From 9 crystals that contain vanadium, a crystal is to be identified whose maximum zone-centre phonon frequency without LO shift is 737.9 cm⁻¹, within 20.0 cm⁻¹. The maximum zone-centre phonon frequency without LO shift is obtained one candidate at a time from PBEsol calculations in the unnamed code.

Already known for all candidates is the mean atomic mass, listed in the table below.

```
candidate	mean atomic mass (u)
NbVB (P3m1)	52
VTe2 (CdI2 type)	102
ZrV2 (cubic Laves)	64
TiVO4 (P-42_1m)	27
VRh3 (Cu3Au type)	90
TaNb2VC4 (I-4m2)	58
ZrV3C4 (Pm-3m)	37
ZrVN (P4/nmm)	52
ZrVC2 (P4/mmm)	42
```

The choice is guided by earlier results for crystals that contain vanadium: where the mean atomic mass is higher, the maximum zone-centre phonon frequency without LO shift mostly takes a smaller value.

The search begins with VRh3. Its maximum zone-centre phonon frequency without LO shift is calculated to be 234.1 cm⁻¹. To raise the result, the search moves to a lower mean atomic mass: ZrV3C4, with 37 u, gives 803.5 cm⁻¹. A straight line through the last two results puts the target at a mean atomic mass of about 43 u. Of the crystals left, ZrVC2 comes nearest, with 42 u. It gives 737.6 cm⁻¹. This crystal therefore satisfies the condition, and the search ends after three runs.